## The Fermi velocity of RhRu3 (P-6m2) as a function of biaxial strain in the (0001) plane

Calculations with WC in Elk are used to find the biaxial strain in the (0001) plane at which the Fermi velocity of RhRu3 (P-6m2) comes to 5.25 ×10⁵ m/s, to within 0.01 ×10⁵ m/s. The underlying structures are those obtained from an earlier relaxation with PBE. Calculations are available only at -1.5, -1, -0.5 and 0 %.

The first run, at 0 %, gives 5.20 ×10⁵ m/s. A value that is too low at the very edge of the range leaves only one direction open. Accordingly, -0.5 % is tried next, with a result of 5.25 ×10⁵ m/s. The value is thus close enough to the target of 5.25 ×10⁵ m/s, and the search concludes.